Which of 9 films that contain ruthenium comes to a density of states near the Fermi level of 0.777 states/eV per atom, within 0.020 states/eV per atom, was determined through successive r2SCAN calculations in the unnamed code, one candidate per run.

Earlier calculations give the mean nearest-neighbour distance for each candidate, as shown below.

| candidate | crystal structure | film | mean nearest-neighbour distance (Å) |
|---|---|---|---|
| Ta2Nb6Ru(101) | – | 9 Å, Ta at the surface | 2.6560 |
| BaRu2O6(11-20) | P-31m | 7.9 Å | 1.9271 |
| Zn3Ru(100) | I4/mmm | 5.6 Å | 2.5738 |
| LuRu2Si2(100) | I4/mmm | 8.3 Å | 2.4797 |
| RuOsB4(110) | Pmm2 | 12.2 Å | 1.9104 |
| RuWN(100) | P4/nmm | 7.0 Å | 2.1788 |
| RuO3(11-20) | P6_322 | 11.8 Å | 1.8198 |
| Ru2Mo(110) | C2/m | 10.5 Å | 2.5399 |
| Ru2Si(100) | Pnma | 10.5 Å | 2.4403 |

For films that contain ruthenium, earlier calculations indicate that the density of states near the Fermi level is mostly higher where the mean nearest-neighbour distance is larger. The search made use of this.

The initial candidate, RuWN(100), has a calculated density of states near the Fermi level of 0.620 states/eV per atom. Too low a value calls for a larger mean nearest-neighbour distance, so Ru2Si(100), with 2.4403 Å, follows and gives 0.779 states/eV per atom. Its result meets the target of 0.777 states/eV per atom within the tolerance, which identifies it as the crystal sought.